For 11 films that contain magnesium, the ionisation energy is computed candidate by candidate with PBE+D3(BJ) in CP2K 2026.2 until one reaches 6.4 eV within 0.1 eV. Input structures were relaxed with PBE in a separate step. The band gap of the candidates, known from previous calculations, is listed below.

```
candidate        crystal structure    film  band gap (eV)
MgZn2O3(11-20)                P3m1   4.9 Å          1.889
MgSiO3(001)                   C2/m  22.2 Å          2.554
MgGeO3(001)                   C2/c   5.1 Å          2.602
Mg2As2O7(110)                 C2/m   5.2 Å          2.975
MgSiN2(010)                 Pna2_1  13.0 Å          3.010
Mg3Zn2O5(010)                 Immm   4.3 Å          2.272
MgZnO2(11-20)                 P3m1   6.6 Å          2.221
MgZn5O6(10-10)                P31m   4.9 Å          1.897
BaMgC2O6(11-20)               R-3m   7.6 Å          3.793
Mg3ZnO4(010)                  C2/m   4.5 Å          0.470
Mg2ZnO3(010)                  C2/m   4.5 Å          0.795
```

Candidates are ordered using a trend found earlier for films that contain magnesium, in which a larger band gap mostly goes with a higher ionisation energy.

The first calculation, for MgZn2O3(11-20), yields 5.7 eV. The last value lies below the target. Moving to a larger band gap, MgGeO3(001) (2.602 eV) is calculated, and 6.4 eV is obtained. This crystal meets the criterion. The search ends after two runs.